For Cd4TeSe2S (Pmm2), the share of Cd replaced by Zn is sought at which the lattice parameter c equals 6.15 Å, within 0.02 Å. Calculations with r2SCAN, carried out in VASP, provide the answer. Calculations can be performed only at the following settings: 0, 25, 50, 75 and 100 %.

At 100 %, the starting point, the result is 5.68 Å. A value that is too low at the extreme setting used first confines the search to one side. Accordingly, the next run is made at 75 % and gives 5.85 Å. On a linear estimate from the preceding two runs, the target should be met near 31 %. The next run is at 25 %, the nearest setting available, and gives 6.04 Å. Since the last result approached the target without reaching it, the setting is moved further on, to 0 %, yielding 6.15 Å. It agrees with the target of 6.15 Å within the tolerance, which concludes the search.